Using PET-OMat-S in UPET, we calculate the volume per atom of 15 crystals that contain iodine one after the other until one of them comes within 0.900 Å³ of 28.224 Å³. The table below lists the mean atomic mass of each candidate, which is already known.

| candidate | structure | mean atomic mass (u) |
|---|---|---|
| Cs2LiSbI6 | Amm2 | 115.59 |
| Mg2CdPI3 | P4/mmm | 81.81 |
| CsSnIBrCl | P4/mmm | 98.77 |
| K2SnI6 | Fm-3m | 106.48 |
| VCuI2F | P2/m | 77.46 |
| NaLaBiI | P4/mmm | 124.44 |
| Cs3Sb2I9 | P-3m1 | 127.45 |
| MnHgPI | P3m1 | 103.35 |
| Na3I2Br | P-6m2 | 67.11 |
| Cd2Cu3AgI8 | C2 | 109.89 |
| Na3LiI4 | R-3m | 72.94 |
| Fe2PI | R-3m | 67.39 |
| RbPbI2Br | P4/mmm | 125.27 |
| AgAuI2 | I4/mcm | 139.66 |
| NaGeI3 | cubic perovskite | 95.26 |

For crystals that contain iodine, earlier calculations show that the volume per atom is mostly larger where the mean atomic mass is higher. We made use of this trend when choosing candidates.

Our first candidate, RbPbI2Br, gives a volume per atom of 48.731 Å³. Too high, so we move to a lower mean atomic mass. The candidate VCuI2F has 77.46 u and gives 25.194 Å³. The next candidate is chosen with a straight line through the last two results, which meets the target at a mean atomic mass of about 83.61 u. This is closest to Mg2CdPI3 (81.81 u), which gives 28.945 Å³. This is within the tolerance of the target value, so this crystal is the one we wanted and no further candidates need to be checked.